**Search among crystals of 5 elements for a target volume per atom**

Using PBEsol in VASP, we searched among 10 crystals of 5 elements for one whose volume per atom is 14.089 Å³, allowing a deviation of 0.300 Å³, and calculated the candidates one by one.

The table below gives the mean atomic mass of each candidate, which was known before the search began.

| candidate | mean atomic mass (u) |
|---|---|
| Li4Ge3SnN4O4 (P1) | 30 |
| Li2TaNbP2I2 (P-6m2) | 75 |
| LuScAlInO6 (R3) | 46 |
| Sn2Pb4TeSe2S3 (Cm) | 121 |
| ScAlGaInN4 (Pm) | 39 |
| Hf2Ti3SiCN3 (Imm2) | 58 |
| AlGaIn2S5O (Cm) | 50 |
| SrZrVPbO6 (F-43m) | 53 |
| SrLaAgTeO6 (F-43m) | 56 |
| LuYSiGeO7 (P1) | 43 |

Among crystals of 5 elements, a higher mean atomic mass has generally gone together with a larger volume per atom in earlier results, so the search was steered accordingly.

A first calculation, for ScAlGaInN4, yielded a volume per atom of 12.835 Å³. The result was too low. We therefore chose a candidate with a higher mean atomic mass, LuScAlInO6 with 46 u, and obtained 11.467 Å³. Against our expectation, LuScAlInO6 took us further from the target, which shows that the mean atomic mass is not the only factor involved. The search went on nonetheless. With the value below the target, we moved to SrLaAgTeO6, whose mean atomic mass of 56 u is higher, and found 14.039 Å³. With this result the sought crystal had been found, and no further candidates were examined.